Among 11 crystals that contain carbon, a crystal with an elastic constant C12 of 63 GPa, within 5 GPa, was sought. Candidates were calculated one after another with PET-OMAD-S in UPET 0.3.1. For each candidate, the formation energy from earlier calculations is collected in the table below.

| candidate | structure | formation energy (eV/atom) |
|---|---|---|
| TaNb4C5 | R-3m | -0.641 |
| TiGeSnC | P3m1 | 0.448 |
| HfV2CN2 | P3m1 | -1.138 |
| Ba2Ag2CS | P-6m2 | -0.083 |
| GeSn2C | P3m1 | 0.627 |
| Si3GeSnC3 | R3m | 0.341 |
| K2PtC2 | P-3m1 | -0.034 |
| ZrVWC2 | R3m | -0.438 |
| Ge2Sn5C3 | R3m | 0.638 |
| TaNb2WC4 | R3m | -0.442 |
| Ta2Nb3C5 | R-3m | -0.656 |

For crystals that contain carbon, a higher formation energy had mostly coincided with a lower elastic constant C12 in earlier results, so candidates were selected with this in mind.

First, Ta2Nb3C5 was calculated, with a result of 175 GPa.

The value exceeded the target, and TiGeSnC, whose formation energy of 0.448 eV/atom was higher, was calculated next. It gave 63 GPa.

This crystal therefore matched the target of 63 GPa, and the search was complete after two runs.